The question here is which of 12 crystals of space group P3m1 has a maximum zone-centre phonon frequency without LO shift of 1103.9 cm⁻¹, within 40.0 cm⁻¹. The maximum zone-centre phonon frequency without LO shift is calculated with PBEsol in VASP, one candidate at a time. The table below lists the mean nearest-neighbour distance for each candidate, taken from earlier calculations.

| candidate | mean nearest-neighbour distance (Å) |
|---|---|
| TaNb2CN2 | 2.21 |
| NbGe2B | 2.29 |
| Zr2NbCN2 | 2.25 |
| MgZnAsF | 2.15 |
| AgPdSnSb | 2.73 |
| Cd5Hg3SeS7 | 2.54 |
| ScAlAs2 | 2.50 |
| Al3NiCuRu | 2.51 |
| Ga8As7P | 2.43 |
| CuAg2Sn | 2.72 |
| SiC3 | 1.64 |
| ScIn2BN4 | 1.91 |

Among crystals of space group P3m1, a larger mean nearest-neighbour distance has mostly gone with a lower maximum zone-centre phonon frequency without LO shift in earlier results. That helped decide which candidate to try.

Starting with ScAlAs2, the result was 324.7 cm⁻¹. Too low, so the search moved to a smaller mean nearest-neighbour distance. The next candidate, SiC3 with 1.64 Å, gave 1103.9 cm⁻¹. That matches the target of 1103.9 cm⁻¹ within the tolerance, so this is the crystal I was looking for. It took two runs to find it.